Aim: find the biaxial strain in the (0001) plane at which AlBO3 (R-3c) has a strain normal to the plane of −1.1 % (tolerance 0.1 %). Method: PET-OMat-S, run in UPET 0.3.1. Calculations are limited to the settings -3, -1.5, +1.5 and +3 %.

The first calculation, at −3 %, comes out at 1.9 %. The result is too high, and a crystal that is stretched in a plane usually gets thinner across it. Moved to −1.5 % accordingly, which gives 1.0 %. The last two runs, joined by a straight line, meet the target at roughly +2.0 %. Using +1.5 %, the nearest available, gives −0.6 %. Drawing a straight line through the last two points puts the target near +2.4 %. The closest setting on offer is +3 %. Result: −1.3 %. Result: no setting found. +1.5 % and +3 % bracket the target of −1.1 % but both miss it by more than the tolerance, and no setting lies between them. Best is +3 % (−1.3 %). Linear estimate for the target: about +2.6 %.